Target: a density of 5.27 g/cm³ for InAs (zinc blende), within 0.01 g/cm³. The setting to vary is the share of In replaced by Ga. All runs use PBE in VASP. Settings are fixed in advance. They are 0, 25, 50 and 75 %, and runs are possible at these only.

The search starts at 75 %. The result is 5.14 g/cm³. No setting lies past the one used first. That first value was too low. The search can therefore move in one direction only. It moves to 50 %, which gives 5.21 g/cm³. The last two runs suggest, on a straight line, a setting of about 29 %. The nearest available one is 25 %. At 25 %, the value is 5.27 g/cm³. That is close enough to 5.27 g/cm³. No further runs are needed.